### Which share of N replaced by C yields the wanted volume per atom in Ta2N (P-31m)

At what share of N replaced by C does the volume per atom of Ta2N (P-31m) reach 13.93 Å³, within 0.02 Å³? Calculations with PBE in ABINIT 10.8.3 answer this. Runs are possible only at 0, 33.3, 66.7 and 100 %.

We start at 0 % and get 13.47 Å³. The value from the first run is too low. That run used an extreme setting, so every remaining setting lies on one side. We try 33.3 % next and get 13.59 Å³.

The last step went the right way, but not far enough. We go further, to 100 %, and get 13.94 Å³. That is within the tolerance, so no further run is needed. Total: three runs. The exact value 13.93 Å³ would fall at roughly 98.1 %, by interpolation between runs.